**A target transverse speed of sound among crystals of three elements**

Below, 14 crystals of three elements are examined one at a time until one has a transverse speed of sound within 0.10 km/s of 1.42 km/s. Each transverse speed of sound is calculated with PET-OMat-S+D3(BJ) in UPET. Earlier calculations provide the volume per atom for all candidates. They are collected here.

\begin{tabular}{lrr}
\hline
candidate & structure & volume per atom (Å³) \\
\hline
LuHO2 & Pa-3 & 9.9 \\
TiCoAs & half-Heusler & 14.2 \\
K2SnBr6 & Fm-3m & 32.8 \\
Sc2AlN3 & R3 & 12.3 \\
Si3SnC4 & P-43m & 11.5 \\
Zn3Te2Se & P3m1 & 26.3 \\
CsZnAs & P-6m2 & 30.5 \\
NbRuSb & half-Heusler & 19.2 \\
RbMnF3 & cubic perovskite & 15.7 \\
Rb2SnBr6 & Fm-3m & 34.1 \\
Al2GaAs3 & Cc & 22.8 \\
LiInS2 & I-42d & 22.1 \\
GeSnO4 & Cmmm & 11.0 \\
ScInN2 & P4/mmm & 12.0 \\
\hline
\end{tabular}

The choice is guided by what earlier results show for crystals of three elements: where the volume per atom is larger, the transverse speed of sound is mostly lower.

For the first candidate, LiInS2, the transverse speed of sound comes out as 2.20 km/s. The result lies above the target, so the search moves to a larger volume per atom. Zn3Te2Se, at 26.3 Å³, gives 2.01 km/s. Since the result exceeds the target, the next choice is CsZnAs, whose volume per atom of 30.5 Å³ is larger. It yields 1.96 km/s. The value is too high, which points to a larger volume per atom. The next choice, Rb2SnBr6 at 34.1 Å³, yields 1.27 km/s. The last two results, joined by a straight line, suggest a volume per atom of about 33.3 Å³. Among those left, K2SnBr6 (32.8 Å³) is closest. The result is 1.38 km/s. That matches the target of 1.42 km/s, so this crystal is the one sought.